# The biaxial strain in the (100) plane at which GaIn3As2N2 (P-4m2) attains a given volume per atom

Calculations with MACE-MPA-0 in MACE 0.3.16 serve to find the biaxial strain in the (100) plane at which the volume per atom of GaIn3As2N2 (P-4m2) equals 20.697 Å³ within 0.030 Å³. No settings other than -2, -1, 0, +1 and +2 % were accessible to the calculations.

A first calculation at +2 % gives 20.846 Å³. The value so far is too high. Since stretching a crystal usually gives it more volume, the next setting is +1 %, which gives 20.693 Å³. This lies within the tolerance, and the search ends after two runs. By interpolation between the runs, the setting for exactly 20.697 Å³ is about +1.03 %.